Which of 9 crystals of space group P4/mmm that contain molybdenum comes to an electron–phonon coupling constant of 0.664, within 0.020? Calculations with r2SCAN in the unnamed code, made one candidate at a time, answer this. The Fermi velocity of each candidate is known from earlier calculations and is listed in the following table.

| candidate | mean Fermi velocity (×10⁵ m/s) |
|---|---|
| Ti2RuMo | 5.0 |
| Ta3Mo | 5.6 |
| TaMo3 | 7.0 |
| Ti2AlMo | 3.8 |
| TaW2Mo | 8.1 |
| NbVMo2 | 6.8 |
| NbMo3 | 7.4 |
| TiAlMo2 | 4.1 |
| Ti2CuMo | 3.4 |

For crystals of space group P4/mmm that contain molybdenum, earlier results indicate that the electron–phonon coupling constant is mostly smaller where the Fermi velocity is higher. I chose the candidates accordingly.

A first calculation for TaMo3 gave 0.249. With the result too low, a lower Fermi velocity was called for, and Ti2AlMo (3.8 ×10⁵ m/s) came next, giving 0.469. This is too low, so I turned to a crystal with a lower Fermi velocity: Ti2CuMo, whose Fermi velocity is 3.4 ×10⁵ m/s. It gave 0.658. This crystal is the one that was sought, and the search ended after three runs.